Our goal is a formation energy of -2.454 eV/atom, within 0.090 eV/atom, among 12 crystals of space group Cm. We compute the formation energy of one candidate after another with LDA in Quantum ESPRESSO 7.5.

Our starting point is the mean atomic mass of each candidate, listed below.

\begin{tabular}{lr}
\hline
candidate & mean atomic mass (u) \\
\hline
MgCd2Hg2Te3S2 & 110 \\
GaIn4P5 & 68 \\
Zn4Se3S & 66 \\
Mg2ZnHg3Te6 & 123 \\
Ti3Cr3S & 47 \\
TiZnMoO6 & 34 \\
Al3In2CuO8 & 36 \\
ZnCd2Hg3Te6 & 138 \\
Cr2CuAgSe4 & 74 \\
Al5GaSb3P3 & 55 \\
InCuSn & 99 \\
Y2ScAlGaIn3N8 & 48 \\
\hline
\end{tabular}

For crystals of space group Cm, earlier results link a higher mean atomic mass to a higher formation energy in most cases. We let this steer the search.

The first candidate is ZnCd2Hg3Te6. It gives -0.222 eV/atom. We need a lower value, so we choose Ti3Cr3S, with a lower mean atomic mass of 47 u. Its result is -0.215 eV/atom. Against the rule of thumb, Ti3Cr3S leaves us further from the target, which shows the limits of the mean atomic mass as a guide. Since the value lies above the target, we move to a lower mean atomic mass and take TiZnMoO6, at 34 u. It yields -2.476 eV/atom. The result lies within the tolerance of the target, which makes this the crystal we seek.